Using PBEsol in GPAW, I searched for the share of In replaced by Al at which In2SbAs (P-4m2) has a lattice parameter c of 6.0899 Å, within 0.0200 Å. As for the grid, it covers 0, 25, 50, 75 and 100 % and nothing in between, since no other settings could be run.

First try: 25 %, which gives 6.1970 Å. To see which way to go from a value that is too high, a second run at 0 % is needed. It gives 6.3014 Å.

A straight line through the last two runs reaches the target at about 51 %. The nearest available setting is 50 %, which gives 6.0959 Å. Close enough: the result is within tolerance, and three runs were needed in total.